## Finding the shear strain between [001] and [010] that gives TaCoCu (Cmcm) a chosen mean nearest-neighbour distance

The task: find the shear strain between [001] and [010] at which TaCoCu (Cmcm) has a mean nearest-neighbour distance of 2.489 Å, within 0.001 Å. We calculate with EAM in LAMMPS. The answer has to come from a fixed set of settings, because runs are possible only at 0, +1.5, +3 and +4.5 %.

At +3 %, our first run yields 2.497 Å.

That is too high, and one run does not show which way to go, so we try +4.5 %. It gives 2.489 Å.

This result meets the target within the tolerance, and the search ends.